For 14 crystals of four elements I look for a minimum direct gap of 3.9 eV, allowing 0.3 eV. The minimum direct gap is calculated in CP2K with PBE+D3(BJ), one candidate after another. Before these calculations I relaxed the crystal structures with a different method, r2SCAN. The mean atomic mass of each candidate is already known and is listed below.

| candidate | structure | mean atomic mass (u) |
|---|---|---|
| Sr2MgSi2O7 | P-42_1m | 30.6 |
| AlInAsP | P3m1 | 61.9 |
| Sr2MgGe2O7 | P-42_1m | 38.1 |
| K2NaAlF6 | Fm-3m | 24.2 |
| MgCd2HgS4 | Cm | 72.2 |
| SiGeSn2O8 | Pmmm | 38.8 |
| MgCd2HgTe4 | Cm | 120.0 |
| Sr2MgPb2O7 | P-42_1m | 60.5 |
| MgAlInO4 | Imma | 32.9 |
| Rb2NaAlF6 | Fm-3m | 33.5 |
| Zn2CdHg2S5 | Imm2 | 80.5 |
| AlGa2AsP2 | P3m1 | 50.5 |
| NaSrIn3P4 | P-43m | 64.3 |
| Ga3In4AsP6 | Cm | 66.4 |

Earlier results for crystals of four elements show that those with a higher mean atomic mass mostly have a smaller minimum direct gap, and I use this to guide the choice. For Sr2MgPb2O7, the first candidate, the result is 1.6 eV. To bring the value up I take Sr2MgGe2O7, whose mean atomic mass of 38.1 u is lower. It yields 3.9 eV. This is the crystal I was looking for.